At which biaxial strain in the (10-10) plane does the volume per atom of Ta4Ru2C3N3 (P-62m) reach 10.314 Å³, within 0.040 Å³? PBEsol calculations in VASP 6.6.1 answer this. Calculations are available only at -3, -1.5, 0, +1.5 and +3 %.

A first calculation at 0 % returns 10.524 Å³.

The current value is too high, and stretching a crystal usually gives it more volume. This points to -3 % as the next setting. It gives 10.131 Å³.

A straight line through the last two runs reaches the target at about -1.6 %. The nearest available setting, -1.5 %, gives 10.322 Å³.

This matches the target within the tolerance. The search ends here, after three runs.